Here the question is which of 12 films that contain gallium gives an electron affinity of 3.89 eV. A deviation of 0.04 eV is allowed. The electron affinity is calculated candidate by candidate, using vdW-DF-cx in SIESTA. The structures came from an earlier relaxation. That relaxation used PBE. We start from known values. Earlier calculations give the band gap of all candidates, listed here.

```
candidate        crystal structure                     film  band gap (eV)
GaN(10-10)                       –  11 Å, Ga at the surface            1.5
Ga3InN4(10-10)                   –  11 Å, In at the surface            0.4
GaInSb2(11-20)                P3m1                    6.8 Å            0.6
AlGa2SbAs2(100)              I-4m2                    8.4 Å            0.9
Ga2SbAs(010)                Pmc2_1                    7.3 Å            0.4
GaIn3Sb4(010)                   Cm                    6.9 Å            0.3
Al3Ga2N5(11-20)                  –   8 Å, Ga at the surface            2.4
Ga3AsP2(11-20)                P3m1                    5.9 Å            0.4
GaInN2(11-20)                  R3m                    8.5 Å            0.6
Ga3AlN4(10-10)                   –  11 Å, Al at the surface            1.6
Ga2InAs3(11-20)               P3m1                    8.3 Å            1.1
ScGa3N4(10-10)                   –  11 Å, Sc at the surface            1.5
```

Earlier results cover films that contain gallium. In them, the electron affinity is mostly smaller where the band gap is larger. This helps decide which candidate to try.

Start with Ga3InN4(10-10). The calculation gives 4.30 eV.

This lies above the target. A larger band gap should help. GaInN2(11-20) is taken next, with a band gap of 0.6 eV. The result is 4.58 eV.

The result for GaInN2(11-20) moved away from the target. This goes against the rule of thumb. So the band gap is not all that counts. The search goes on. Because the result is too high, a candidate with a larger band gap followed, namely Ga2InAs3(11-20) with 1.1 eV. The calculated value is 3.91 eV.

The search ends here. This crystal is the one sought.